The aim here is to find which of 10 crystals that contain oxygen has a mean nearest-neighbour distance of 2.102 Å within 0.010 Å, calculating the mean nearest-neighbour distance with SevenNet-0 in SevenNet for one candidate at a time.

Known values of the mean atomic mass for all candidates are collected in the following table.

| candidate | mean atomic mass (u) |
|---|---|
| Sr2HfPbO6 (I4/m) | 66 |
| Sn3PbO8 (Cmmm) | 58 |
| CaV2O6 (Fm-3m) | 26 |
| LuTaSiGeO8 (I-4m2) | 49 |
| Ti2RuBiO6 (R3) | 50 |
| ZrSiO4 (I-4m2) | 31 |
| Ta3NbO10 (Pmm2) | 57 |
| HfSiO4 (P-3m1) | 45 |
| ZnSiO3 (Pnma) | 28 |
| SrTi2PbO6 (I-42m) | 49 |

Since earlier results for crystals that contain oxygen mostly pair a higher mean atomic mass with a larger mean nearest-neighbour distance, candidates were chosen with this in mind. The first candidate is Ta3NbO10, whose mean nearest-neighbour distance comes out as 1.951 Å. As the result falls short of the target, Sr2HfPbO6, with a higher mean atomic mass of 66 u, is calculated next and gives 2.200 Å. The two most recent results, joined by a straight line, point to a mean atomic mass near 62 u, and Sn3PbO8, with 58 u the closest of those left, gives 2.104 Å. This is the crystal that was sought, and the search ends here.